# Selecting among films with (100) faces by density of states near the Fermi level

To find a crystal among 11 films with (100) faces with a density of states near the Fermi level of 1.240 states/eV per atom to within 0.050 states/eV per atom, sequential PBEsol calculations were carried out in the unnamed plane-wave code. Earlier calculations had provided the mean nearest-neighbour distance for every candidate, as summarised in the following table.

\begin{tabular}{lrrr}
\hline
candidate & crystal structure & film & mean nearest-neighbour distance (Å) \\
\hline
Ni2PtRu3(100) & Pmma & 7.4 Å & 2.4762 \\
Ta5NbV(100) & – & 10 Å, V at the surface & 2.6991 \\
Ta6Nb(100) & – & 10 Å, Ta at the surface & 2.7494 \\
Fe2Ru5B14(100) & – & 10 Å, Fe at the surface & 1.8720 \\
LaMg4ScZn4(100) & – & 9 Å, Sc at the surface & 2.6830 \\
Co2Ru5B14(100) & – & 10 Å, Co at the surface & 1.8749 \\
Fe3Ni2Pt(100) & Pmma & 3.6 Å & 2.4022 \\
ThPt2B2C(100) & I4/mmm & 3.8 Å & 1.8736 \\
YPd2Ge2(100) & I4/mmm & 6.3 Å & 2.5620 \\
Ca2CuCl2O2(100) & I4/mmm & 3.8 Å & 2.2480 \\
LaCeMg4Zn4(100) & – & 9 Å, Ce at the surface & 2.7108 \\
\hline
\end{tabular}

Candidates were chosen according to earlier findings for films with (100) faces, in which a larger mean nearest-neighbour distance mostly accompanied a higher density of states near the Fermi level.

For Fe3Ni2Pt(100), calculated first, the density of states near the Fermi level came out as 1.014 states/eV per atom. This result was too low, so a crystal with a larger mean nearest-neighbour distance was taken next: YPd2Ge2(100), with 2.5620 Å, gave 0.776 states/eV per atom. The value for YPd2Ge2(100) did not follow the rule of thumb and lay further from the target. The mean nearest-neighbour distance alone thus did not decide the outcome, and the search proceeded. As the result was too low, Ta6Nb(100) followed, with a larger mean nearest-neighbour distance of 2.7494 Å. It gave 1.274 states/eV per atom. The result met the target of 1.240 states/eV per atom within the tolerance, and this crystal was taken as the one sought.